The mean nearest-neighbour distance of GeSn (zinc blende) depends on the pressure. The aim is a value of 2.6779 Å, within 0.0050 Å. The runs use PBE in CP2K. Calculations are available only at 0, 1.5, 3, 4.5 and 6 GPa.

A first calculation at 0 GPa yields 2.7062 Å. A result that is too high calls for a change of setting. The change is chosen because pressure usually brings the atoms closer together. 3 GPa is taken next. It yields 2.6514 Å. The straight line through the last two points gives 1.5 GPa. The nearest possible setting is 1.5 GPa. There the value is 2.6767 Å. The tolerance is met. The search took three runs in total.